# Picking a crystal by its minimum direct gap among crystals that contain phosphorus

The task: find, among 8 crystals that contain phosphorus, a crystal whose minimum direct gap is 1.643 eV within 0.040 eV. We run HSE06@PBE in GPAW 26.7.0, one candidate at a time. Before these calculations, the structures had been relaxed with r2SCAN. For all candidates the mean atomic mass is known in advance:

```
candidate          mean atomic mass (u)
AlP (wurtzite)                    28.98
GaBAsP (R3m)                      46.61
Mg2PBr (P-6m2)                    39.87
Al2Ga6AsP7 (P3m1)                 47.75
AlGa3P4 (P3m1)                    45.01
AlGaIn3As3P2 (Cm)                 72.79
GaIn3P4 (Cm)                      67.26
InP (zinc blende)                 72.90
```

We can use what is known for crystals that contain phosphorus. In earlier results, those with a higher mean atomic mass mostly had a smaller minimum direct gap, so that is how we pick. First up is InP, which gives 1.248 eV. Since that is too low, we choose GaIn3P4, with a lower mean atomic mass of 67.26 u, and obtain 1.312 eV. From the last two results, a straight line gives a mean atomic mass of about 38.09 u. Closest among the rest is Mg2PBr at 39.87 u, which gives 1.619 eV. That is close enough to 1.643 eV. This crystal is the answer, and the search took three runs.